For 11 crystals that contain niobium, the question is which one has a formation energy of -0.75 eV/atom, give or take 0.09 eV/atom. The formation energy of each candidate is calculated in turn with r2SCAN in VASP 6.6.1.

The table below lists the mean nearest-neighbour distance of each candidate, taken from earlier calculations.

| candidate | structure | mean nearest-neighbour distance (Å) |
|---|---|---|
| TiNb2WO8 | Pm | 1.9792 |
| Nb3BC | Pmc2_1 | 2.1774 |
| HfTi2NbO8 | Imm2 | 1.9871 |
| NbTlF8 | Amm2 | 1.9918 |
| Ta6NbC7 | Immm | 2.2285 |
| Nb2SiC | R-3m | 2.3273 |
| HfNbN2 | P-3m1 | 2.2186 |
| Nb2CrCN2 | Imm2 | 2.1470 |
| TaNbSi4 | P2 | 2.5688 |
| NbMo | Imm2 | 2.7483 |
| ZrTi3NbN5 | I4mm | 2.1203 |

Guided by earlier results for crystals that contain niobium, the search assumes that a larger mean nearest-neighbour distance mostly means a higher formation energy. The first candidate is ZrTi3NbN5, and its formation energy comes out as -1.78 eV/atom. Too low. The search turns to Nb2SiC, whose mean nearest-neighbour distance of 2.3273 Å is larger, and finds -0.46 eV/atom. The last two results, joined by a straight line, point to a mean nearest-neighbour distance near 2.2818 Å. Next is Ta6NbC7, whose mean nearest-neighbour distance of 2.2285 Å is the closest remaining. The result is -0.72 eV/atom. That makes it the crystal sought, and the search stops after three runs.